To find where the mean nearest-neighbour distance of MgTe (zinc blende) comes to 2.7960 Å, within 0.0100 Å, we vary the share of Te replaced by Se and calculate each setting with r2SCAN in VASP 6.6.1. Only the settings 0, 25, 50, 75 and 100 % are available for calculation.

The first run, at 75 %, gives 2.6110 Å. The value falls short, but a single point gives no direction. A second run at 25 % yields 2.6794 Å. We continue in the same direction to 0 % and obtain 2.7974 Å. This one is within the tolerance, and the search finishes. To reach precisely 2.7960 Å, interpolation between the runs suggests a setting of about 0.3 %.